The question is at which biaxial strain in the (001) plane the in-plane stress of ScTaAl2 (Pmn2_1) reaches 2.6 GPa, within 0.3 GPa. I answered it with PBEsol calculations in VASP 6.6.1. You can't pick an arbitrary value here. Runs are possible only at -2, -1, +1 and +2 %.

I started at -1 %, which gives -1.7 GPa. The value so far is too low. Since more stretching needs more tensile stress, the next setting to try is +2 %, and that gives 2.6 GPa. The result is within the tolerance around the target, which ends the search after two runs.